Which of these 10 crystals that contain lanthanum has a degree of spin polarisation near the Fermi level of 25.1 %, within 3.0 %? To answer that, the candidates were calculated one at a time with LDA in GPAW. For the crystal structures, a relaxation with another method, PBEsol, was done first.

Before starting, we already had the mean atomic mass for all candidates, given in the following table.

```
candidate,structure,mean atomic mass (u)
LaTiAl2O6,P-3m1,33.7
La2AlFeO6,P4/mmm,45.7
La2TiMnS6,Fm-3m,57.3
La2TiCoO6,Fm-3m,48.1
LaMnZn2,P4/mmm,81.2
LaCrGe3,P6_3/mmc,81.8
LaMnSi2,Cmcm,62.5
LaCo5,P6/mmm,72.3
La2MnNiS6,Fm-3m,58.4
LaMn2Ge2,I4/mmm,78.8
```

For crystals that contain lanthanum, earlier results suggest a trend: the mean atomic mass and the degree of spin polarisation near the Fermi level tend to move in opposite directions, so those with a higher mean atomic mass mostly have a lower degree of spin polarisation near the Fermi level. This guides which one to pick. The search begins with La2AlFeO6. Its degree of spin polarisation near the Fermi level is 58.1 %. This is more than the target, which points toward a higher mean atomic mass. LaMnSi2, with 62.5 u, gives 21.8 %. Drawing a straight line through the last two points, the target should lie near a mean atomic mass of 61.0 u. The closest remaining candidate is La2MnNiS6 at 58.4 u, which gives 12.7 %. The rule of thumb did not hold for La2MnNiS6, whose value moved away from the target. The mean atomic mass is only part of the picture, and the search goes on. Since the value falls short, the next candidate is La2TiCoO6, whose mean atomic mass of 48.1 u is lower. The result is 96.6 %. A linear estimate from the last two runs gives a mean atomic mass of roughly 56.9 u. The nearest crystal still available is La2TiMnS6 (57.3 u), with a result of 24.2 %. This is close enough to the target of 25.1 %, so the search ends here, after five runs.